Minimum optical phonon frequency across crystals with the antifluorite structure: looking for a match

I am searching 11 crystals with the antifluorite structure for a minimum optical phonon frequency of 101.06 cm⁻¹, within 6.00 cm⁻¹, calculating one candidate at a time with PET-OMat-S in UPET. Here is the volume per atom of each candidate, as known from earlier work:

| candidate | volume per atom (Å³) |
|---|---|
| Al2Au | 18.45 |
| Al2Co | 15.10 |
| Al2Cu | 16.02 |
| Fe2Ni | 13.51 |
| Mg2Si | 21.50 |
| In2Ag | 25.30 |
| Ni2Si | 12.45 |
| Ir2P | 14.56 |
| Pt2P | 15.93 |
| In2Au | 24.47 |
| In2Si | 26.02 |

I go by a trend among crystals with the antifluorite structure: a larger volume per atom usually comes with a lower minimum optical phonon frequency.

First run: Pt2P, with a minimum optical phonon frequency of 117.87 cm⁻¹. Too high. I moved to Al2Au, whose volume per atom is larger (18.45 Å³), and got 203.27 cm⁻¹. With Al2Au the result got further from the target, so the volume per atom alone does not decide it. To bring the value down I chose In2Si, whose volume per atom of 26.02 Å³ is larger. Its result is 99.87 cm⁻¹. That matches 101.06 cm⁻¹ within tolerance, so I have my crystal.